The search covers 9 crystals of space group Imm2. The goal is a mean nearest-neighbour distance of 2.8563 Å, within 0.0200 Å. One by one, candidates get an r2SCAN calculation in VASP. One property is known from the start: the mean atomic mass. The table lists it for every candidate.

| candidate | mean atomic mass (u) |
|---|---|
| RuRe3 | 164.9 |
| NbWMoSi6 | 60.1 |
| GaIn2AsP2 | 72.7 |
| GeSn5C4 | 71.4 |
| W2SiGeO8 | 49.7 |
| Ag3Sn | 110.6 |
| Al2InAs3 | 65.6 |
| SbAsTe2Se | 106.2 |
| Al3Ga2As4P | 55.1 |

A rule of thumb guides the next pick. In earlier results for crystals of space group Imm2, those with a higher mean atomic mass mostly have a larger mean nearest-neighbour distance. First up is Al3Ga2As4P, with a mean nearest-neighbour distance of 2.4312 Å. The result is below the target. We turn to a crystal with a higher mean atomic mass: Ag3Sn, at 110.6 u. Its result is 2.9211 Å. A linear estimate points to a mean atomic mass near 103.3 u. The nearest remaining candidate is SbAsTe2Se, with 106.2 u. Its result is 2.8440 Å. The result is within the tolerance of the target value. This crystal is the answer.